# Matching a required maximum zone-centre phonon frequency without LO shift within a set of crystals that contain gallium

We are looking for a maximum zone-centre phonon frequency without LO shift of 359.30 cm⁻¹, within 20.00 cm⁻¹, among 14 crystals that contain gallium. The maximum zone-centre phonon frequency without LO shift is calculated for one crystal at a time, with MACE-MPA-0 in MACE. We start from the mean nearest-neighbour distance of the candidates, which earlier calculations provide:

```
candidate            mean nearest-neighbour distance (Å)
Sc2AlGaS5O (Cm)                                   2.2600
Ga3InO6 (Cm)                                      1.9066
AlGa2SbAs2N2 (P3m1)                               2.1143
GaInBP3 (Cm)                                      2.2185
MgAl2Ga (I-4m2)                                   2.9300
Sc2GaInS6 (R3)                                    2.5008
Al3Ga2AsN6 (Cm)                                   1.9110
Al2Ga4As5P (P3m1)                                 2.4572
GaIn2Sb3 (Imm2)                                   2.7463
GaAs (zinc blende)                                2.4851
BaGa2SnO6 (P4/mmm)                                2.1081
AlGaS3 (Cm)                                       2.3106
La2GaInNi8 (P-6m2)                                2.5366
AlGa2InBi3As (Cm)                                 2.6626
```

To choose the next candidate, we use a trend from earlier results for crystals that contain gallium: where the mean nearest-neighbour distance is larger, the maximum zone-centre phonon frequency without LO shift is mostly lower. As a first try we take Al3Ga2AsN6. The calculated maximum zone-centre phonon frequency without LO shift is 728.15 cm⁻¹. Since the result exceeds the target, the next candidate has a larger mean nearest-neighbour distance. This is Sc2GaInS6 (2.5008 Å), which gives 318.61 cm⁻¹. Drawing a straight line through the last two points, we expect the target near a mean nearest-neighbour distance of 2.4422 Å. The closest candidate left is Al2Ga4As5P, at 2.4572 Å. Its result is 346.24 cm⁻¹. That matches the target of 359.30 cm⁻¹, so the search ends with this crystal.